Which of these 13 films with (001) faces has an ionisation energy of 6.471 eV, within 0.100 eV? We'll check them one by one, using PBE in Quantum ESPRESSO 7.5.

The table below shows the band gap for each candidate. We have these from earlier calculations.

| candidate | crystal structure | film | band gap (eV) |
|---|---|---|---|
| YVO4(001) | I4_1/a | 5.7 Å | 3.088 |
| Lu2Sc2SeO5(001) | – | 12 Å, Se at the surface | 0.531 |
| Ga2Ge2O7(001) | C2/c | 13.9 Å | 2.719 |
| RuP4(001) | P-1 | 11.7 Å | 0.251 |
| KMnS2(001) | C2/c | 4.9 Å | 0.953 |
| HfTiO4(001) | C2/m | 19.5 Å | 3.053 |
| NaF(001) | rock salt | 7.0 Å | 5.539 |
| LiAlO2(001) | P4_12_12 | 9.4 Å | 3.798 |
| SnS2(001) | Fd-3m | 5.3 Å | 1.126 |
| CaZnF4(001) | I4_1/a | 5.6 Å | 5.071 |
| LaNbO4(001) | I4_1/a | 8.8 Å | 3.923 |
| MgSiO3(001) | Pnma | 7.2 Å | 3.281 |
| ZnF2(001) | rutile | 7.9 Å | 3.544 |

We look at earlier results for films with (001) faces. Those with a larger band gap mostly show a higher ionisation energy. So we choose with that in mind. Let's begin with ZnF2(001). We get 7.719 eV. Too high. So next we want a smaller band gap. That's Ga2Ge2O7(001), at 2.719 eV. It gives 7.343 eV. Linear estimate: a band gap of about 0.806 eV. Closest remaining: KMnS2(001), at 0.953 eV. Value: 3.859 eV. That's below the target. We go for a larger band gap: SnS2(001), with 1.126 eV. Result: 5.939 eV. Here is where the search stands after four runs. Going by the results and the rule that guided us, the crystal we want should have a band gap between 1.126 eV and 2.719 eV. No candidate left to try sits in that window. The closest result was for SnS2(001), with 5.939 eV.